## Biaxial strain in the (010) plane as a control on the band gap of Hf2TiVO8 (Pm)

This search targets a band gap of 0.16 eV, within 0.01 eV, for Hf2TiVO8 (Pm). The variable is the biaxial strain in the (010) plane, and PBEsol calculations in Quantum ESPRESSO supply each value. We restrict the runs to 0, +0.75, +1.5 and +2.25 %, and no intermediate settings are computed.

The search starts at +2.25 %, where the result is 0.27 eV. With the first run at the edge of the range and its value too high, every remaining candidate lies on one side. The search turns to +1.5 % and obtains 0.25 eV.

We continue in the same direction to +0.75 %, since the last step did not go far enough. It gives 0.20 eV. A linear estimate places the target at about +0.15 %. Taking the nearest available setting, 0 %, we obtain 0.16 eV. The value now falls within the tolerance, which ends the search after four runs.